Finding the share of Mo replaced by Na that gives MoN (P6_3/mmc) a chosen density of states near the Fermi level

For MoN (P6_3/mmc), we search for the share of Mo replaced by Na that brings the density of states near the Fermi level to 0.378 states/eV per atom, accepting any result within 0.002 states/eV per atom. All runs use r2SCAN+SOC in the unnamed code. The crystal structures used here had been relaxed beforehand with r2SCAN. Runs are available at 0, 2.78, 6.25 and 25 % and at no other settings.

We begin at 6.25 % and obtain 0.357 states/eV per atom. Since the result is below the target and one run gives no direction, we add a run at 2.78 %, which yields 0.379 states/eV per atom. With this result inside the tolerance, we stop after two runs. By interpolation between the runs, exactly 0.378 states/eV per atom would fall at roughly 2.94 %.